This entry looks for a band gap of 0.444 eV, to within 0.080 eV, among 11 crystals that contain germanium, calculating one candidate at a time with LDA in PySCF 2.15.1. For the structures, a prior PBE+D3(BJ) relaxation was used.

The mean atomic mass of each candidate is already known and is listed below.

| candidate | structure | mean atomic mass (u) |
|---|---|---|
| GeS2 | I-42d | 45.58 |
| GeSnSe4 | P-3m1 | 84.54 |
| GeS2 | P4_2/nmc | 45.58 |
| GeS2 | Pa-3 | 45.58 |
| GeS2 | CdI2 type | 45.58 |
| GeSnSe2S2 | P2_1/m | 68.90 |
| GeSn3Se3S5 | Pm | 68.83 |
| GeSn2Se6 | R-3 | 87.10 |
| GeSe2 | CdI2 type | 76.86 |
| GeSeS | P-3m1 | 61.22 |
| GeS2 | Fdd2 | 45.58 |

For crystals that contain germanium, past results show a higher mean atomic mass usually together with a smaller band gap. Candidates are picked accordingly.

First candidate: GeSnSe2S2, with a band gap of 0.274 eV. The result lies below the target, so the search moves to a lower mean atomic mass. GeSn3Se3S5, at 68.83 u, gives 0.367 eV. Close enough to 0.444 eV. This crystal is the one, found after two runs.